**Searching among crystals of three elements for a given band gap**

Among 12 crystals of three elements, we look for one with a band gap of 1.53 eV, within 0.20 eV. The band gap is calculated with revPBE+D3(BJ) in Quantum ESPRESSO for one candidate after another. The atomic positions and cell shapes come from an earlier relaxation with PBEsol. For every candidate the mean atomic mass is known beforehand, and we list it below.

| candidate | structure | mean atomic mass (u) |
|---|---|---|
| K4Sb3Br3 | Cm | 76.14 |
| Ga5SbAs4 | I-4m2 | 77.01 |
| Al4AsP3 | R3m | 34.47 |
| Zn2SeS | Cm | 60.45 |
| Mg4Zn3O7 | R3m | 28.95 |
| BAsO4 | I-4 | 24.95 |
| Ga6AsP5 | P3m1 | 54.01 |
| In2AsP | Pmn2_1 | 83.88 |
| MgZnO2 | Ima2 | 30.42 |
| GaIn2As3 | Imm2 | 87.35 |
| RbSbF6 | R-3 | 40.15 |
| Ga3InO6 | R3 | 42.00 |

To choose the next candidate, we use a trend seen in earlier results for crystals of three elements: where the mean atomic mass is higher, the band gap is mostly smaller.

1. We begin with K4Sb3Br3, for which the calculation gives 0.00 eV.
2. This is too low, so we turn to a crystal with a lower mean atomic mass: Ga6AsP5, whose mean atomic mass is 54.01 u. It gives 1.40 eV.

This is the crystal we were looking for, and the search ends here after two runs.